Among 13 crystals that contain yttrium, a crystal with a volume per atom of 17.5 Å³, within 0.5 Å³, was sought by calculating the volume per atom of one candidate after another with PBE in VASP 6.6.1.

For all candidates, the mean atomic mass is known beforehand, as shown below.

```
candidate    structure  mean atomic mass (u)
Y4ZrNi25          Cmmm                  63.8
YScO3             P2/m                  36.4
Y4Fe3Rh6Si5       R-3m                  71.2
Cs2RbYF6         Fm-3m                  55.4
LaYMn4Si4       P4/mmm                  56.0
LuY2Fe3Ge6        Cmmm                  79.7
YHSe             P-6m2                  56.3
Lu2Y2S5O            C2                  70.4
YSc6AlN8          Pmm2                  31.1
LaY               R-3m                 113.9
La2YScO6         P-3m1                  50.8
Sr2YCo13B2      P6/mmm                  58.4
YVB4              Pbam                  30.5
```

In earlier results for crystals that contain yttrium, the mean atomic mass and the volume per atom mostly rise together, and this relation guided which candidate came next.

For Sr2YCo13B2, the first crystal calculated, the volume per atom is 13.4 Å³. Too low a value calls for a higher mean atomic mass, so Y4Fe3Rh6Si5, with 71.2 u, follows and gives 15.8 Å³. According to a linear estimate, the target corresponds to a mean atomic mass of about 80.3 u. The candidate closest to this among those left is LuY2Fe3Ge6 (79.7 u), with a result of 17.2 Å³. This crystal is therefore the one that was sought, and the search ended there.